The biaxial strain in the (110) plane is sought at which the density of CrO2 (P4_2/mnm) comes to 5.17 g/cm³, within 0.01 g/cm³. The density is calculated with PBEsol in GPAW 26.7.0. Only the settings -2.4, -1.6, -0.8 and 0 % are available for calculation.

Starting at 0 %: 4.98 g/cm³.

Result so far: too low. Known relation: stretching a crystal usually lowers its density. Next setting accordingly: -0.8 %. Value: 5.04 g/cm³.

The linear estimate is about -2.53 %, and the nearest setting available is -2.4 %. It gives 5.17 g/cm³.

This is close enough to the target, and the search ends here after three runs.

The runs, in order of execution:

```
strain (%)	density (g/cm³)
0	4.98
-0.8	5.04
-2.4	5.17
```